Finding a crystal with the wanted effective hole mass among crystals of four elements

Among 15 crystals of four elements, I wanted one with an effective hole mass of 2.13 mₑ, to within 0.08 mₑ. The effective hole mass was calculated with EV93 in VASP 6.6.1 for one candidate at a time. Structure relaxation was done earlier with r2SCAN, and I kept those structures here. For each candidate, the minimum direct gap from earlier calculations is as follows.

```
candidate    structure  minimum direct gap (eV)
CdHg2SeS2       Cmc2_1                      0.5
Cd4HgTe3Se2        R3m                      0.5
MgCd4Te3Se2        R3m                      0.9
Ti2SiGeO8        I-4m2                      2.8
Mg2CdSeS2       Cmc2_1                      3.1
AlGaAu2S4          I-4                      0.9
InSb2BrO4       P4/mmm                      2.1
ZnCd4Te3Se2        R3m                      0.9
Mg2GaIn3O8        R-3m                      2.6
CaLa2SiO6          R-3                      4.1
Zn2CdHgS4          R3m                      1.3
MgCdSnS3          P3m1                      1.6
MgGeSnS3          P3m1                      0.7
MgSnPbS3          P3m1                      0.9
SiGeSn2O8        I-4m2                      2.1
```

The choice follows a trend seen earlier among crystals of four elements, where a larger minimum direct gap mostly goes with a larger effective hole mass.

The search starts at Cd4HgTe3Se2, whose effective hole mass is 0.18 mₑ. Since the result is below the target, I picked Ti2SiGeO8, with a larger minimum direct gap of 2.8 eV. Its result is 2.10 mₑ. That is close enough to 2.13 mₑ, so the search ends with this crystal.